Calculations with LDA in VASP are used to find out at which biaxial strain in the (110) plane the volume per atom of CoSi2 (fluorite) equals 12.310 Å³, to within 0.020 Å³. Calculations are possible at -1.6, -0.8, 0, +0.8 and +1.6 %. Settings in between these values are not covered.

The search starts at -0.8 %, where the result is 12.195 Å³. The current result is too low. Since stretching a crystal usually gives it more volume, the next setting is chosen on the side that corrects this, which is 0 %. It gives 12.310 Å³. With this result inside the tolerance, the workflow stops, having used two runs in total.